# Finding the strain along [111] under uniaxial stress that gives ZnCr2Se4 (spinel) its target volume per atom

This part of the work searches over strain along [111] under uniaxial stress for ZnCr2Se4 (spinel) until its volume per atom matches 21.13 Å³ to within 0.01 Å³, using PBE calculations in Quantum ESPRESSO. For now, the set of settings we can run is limited to -2.4, -1.6, -0.8 and 0 %.

We started at -1.6 % and got 21.04 Å³.

So far the result is too low. Since stretching a crystal usually gives it more volume, we moved to -0.8 % next, and that gave 21.13 Å³. With that inside the tolerance, we can stop. The search used two runs altogether.